The question here: at what strain along [1-100] under uniaxial stress does the transverse strain of SiGe2Sn (P3m1) reach 0.75 %, within 0.07 %? We answer it with PBE calculations in GPAW 26.7.0. Only the settings -3, -1.5, +1.5 and +3 % can actually be computed here.

A first run at +3 % comes out at -0.63 %.

The current value is too low. From physics, a crystal that is stretched in one direction usually shrinks across it, so the search moves on to -1.5 %. The result is 0.36 %.

Drawing a straight line through the last two results, we expect the target at about -3.3 %. At -3 %, the nearest setting we can use, the result is 0.72 %.

This lands close enough to 0.75 %, and we stop.